At what biaxial strain in the (0001) plane does the in-plane stress of SiC (wurtzite) reach 8.40 GPa, to within 0.90 GPa? We answer this with calculations using PBE in GPAW 26.7.0. Calculations are possible at -1.5, -0.75, +0.75 and +1.5 %, but not at any setting in between.

We start at +0.75 %, which gives 4.23 GPa. At this stage the value is too low. We know that more stretching needs more tensile stress, so we move to +1.5 % and obtain 8.19 GPa. As this falls within the tolerance, we stop the search, having made two runs in total.